The aim is to find the share of Ga replaced by In at which the lattice parameter b of AlGa4Sb5 (Cm) reaches 4.4416 Å, within 0.0100 Å. This is determined from r2SCAN calculations in VASP. Results can be obtained for 0, 37.5, 62.5, 75 and 100 %, and for no setting in between or beyond.

At 100 %, the first calculation gives 4.5947 Å. The first run used the setting at one end of the range. Its value was too high. Only settings on one side are left, so 62.5 % is next. It gives 4.5031 Å. A straight line through the last two runs reaches the target at about 37 %. The nearest available setting is 37.5 %, which gives 4.4431 Å. This is within the tolerance, and the search ends here.